### Finding the biaxial strain in the (0001) plane that gives SiC (P6_3mc) the wanted volume per atom

We're searching for the biaxial strain in the (0001) plane that gives SiC (P6_3mc) a volume per atom of 9.6 Å³, plus or minus 0.1 Å³, by running Tersoff in LAMMPS at several settings. The set of possible runs is limited to -3, -1.5, 0, +1.5 and +3 %.

The first run, at 0 %, gives 10.1 Å³.

The current value is too high. It is known that stretching a crystal usually gives it more volume. Following that, the next setting is -1.5 %, with a result of 9.8 Å³.

A linear estimate from the last two points puts the target near -2.5 %. So we go to -3 %, the closest available setting, and get 9.6 Å³.

This is close enough to the target of 9.6 Å³, and we can stop.

The runs from the steps above are collected in the table below, in order.

| strain (%) | volume per atom (Å³) |
|---|---|
| 0 | 10.1 |
| -1.5 | 9.8 |
| -3 | 9.6 |